The aim is to find the share of Mg replaced by Zn at which the refractive index of MgCN2 (R-3m) reaches 2.108, within 0.020. Calculations with r2SCAN in the unnamed code are used to answer this. Calculations are available only at the settings 0, 33.3, 66.7 and 100 %.

Starting at 66.7 %, the calculation produces 2.007. Since the result is too low and its dependence on the setting is not yet known, a second calculation is made at 0 %, giving 1.791. From the last two runs, a linear estimate puts the target at roughly 98 %. At 100 %, the nearest setting available, the result is 2.119. That result is within the tolerance, and the search is complete after three runs.

The complete sequence of runs is shown in the table that follows, from first to last.

```
share replaced (%)  long-wavelength refractive index
66.7                                           2.007
0                                              1.791
100                                            2.119
```